Searching crystals that contain oxygen for a wanted elastic constant C11

The question is which of 11 crystals that contain oxygen has an elastic constant C11 of 272.94 GPa, to within 5.00 GPa. To answer it, we calculate the elastic constant C11 candidate by candidate, using MACE-MPA-0 in MACE.

Earlier calculations give us the formation energy of every candidate, listed here:

```
candidate  structure  formation energy (eV/atom)
CaZn3O4        I-42m                       -1.90
ScAlBi2O6        R-3                       -2.35
Y2ScInO6          R3                       -3.18
HfTiPb2O6        R3m                       -2.59
SnSiO3           R32                       -1.77
Ba3Sc2O6      I4/mmm                       -3.17
BaHfAl2O6     P4/mmm                       -2.97
Sr2HfPbO6     P4/mmm                       -2.63
Y4Sb2O        I4/mmm                       -1.49
Ba3CaSb2O     P4/mmm                       -1.19
Sr2ZrPbO6       P4/m                       -2.61
```

To choose well, we use what earlier results show for crystals that contain oxygen, namely that a higher formation energy mostly comes with a lower elastic constant C11.

We start with Sr2HfPbO6. Its elastic constant C11 comes out as 235.19 GPa. Too low. So we look for a lower formation energy and choose BaHfAl2O6, at -2.97 eV/atom. Its result is 274.15 GPa. This crystal matches the target of 272.94 GPa, so we are done after two runs.